Calculations with PBE in Quantum ESPRESSO were run to find the pressure that brings the lattice parameter c of NbWMoSi6 (Imm2) to 9.6818 Å, within 0.0070 Å. At present, runs can be set up at 0, 2, 4 and 8 GPa only.

With the first setting, 0 GPa, the value is 9.7486 Å.
It is known that pressure usually shortens the lattice parameters. As the current value is too high, the next setting is 2 GPa, and it gives 9.7140 Å.
Drawing a straight line through the last two results puts the target near 3.9 GPa, so the next run is at 4 GPa. It gives 9.6807 Å.
Since the result falls within the tolerance of the target, the search ends.

For reference, the complete set of runs is tabulated here in chronological order.

\begin{tabular}{lr}
\hline
pressure (GPa) & c (Å) \\
\hline
0 & 9.7486 \\
2 & 9.7140 \\
4 & 9.6807 \\
\hline
\end{tabular}